Selecting films that contain cobalt by their net spin moment per atom: a worked example

The question is which of 11 films that contain cobalt reaches a net spin moment per atom of 1.0 μB, to within 0.1 μB. Each candidate is calculated separately with r2SCAN, using VASP. The crystal structures were relaxed beforehand with a different method, PBE.

The following table gives the density of states near the Fermi level of the candidates, taken from earlier calculations.

| candidate | crystal structure | film | DOS within 0.2 eV of the Fermi level (states/eV per atom) |
|---|---|---|---|
| MnFe2Co(110) | P4mm | 4.0 Å | 0.67 |
| CoNiCu(010) | Imm2 | 7.2 Å | 0.76 |
| TiV3Co3Si2(110) | – | 12 Å, Ti at the surface | 0.35 |
| CoAuSe4(010) | P2_1/c | 12.0 Å | 0.45 |
| Co2Cu4Ag(100) | C2/m | 5.3 Å | 0.58 |
| CoNiCuSn(010) | P2_1/m | 4.3 Å | 0.69 |
| CoAg(10-10) | R-3m | 3.9 Å | 0.75 |
| SrCo2As2(101) | I4/mmm | 3.8 Å | 0.62 |
| Co2PtRuSi4(100) | – | 9 Å, Pt at the surface | 0.35 |
| ZrTiCoSi2(100) | I-4m2 | 5.7 Å | 0.47 |
| AlCo3Ni2Ir2(100) | – | 10 Å, Al at the surface | 0.92 |

To decide which candidate to try, we use what is known about films that contain cobalt. Earlier results show that those with a higher density of states near the Fermi level mostly have a larger net spin moment per atom.

The first calculation is for ZrTiCoSi2(100) and gives 0.4 μB. This is too low, so the next candidate should have a higher density of states near the Fermi level. We take SrCo2As2(101), whose density of states near the Fermi level is 0.62 states/eV per atom. It gives 0.7 μB. Linear estimate from the last two results: density of states near the Fermi level about 0.77 states/eV per atom. The nearest remaining candidate, CoNiCu(010) at 0.76 states/eV per atom, gives 0.8 μB. The value is short of the target, so a crystal with a higher density of states near the Fermi level comes next. For AlCo3Ni2Ir2(100), with 0.92 states/eV per atom, the result is 1.0 μB. The value is within the tolerance. This crystal is therefore the one sought, and the search ends after four runs.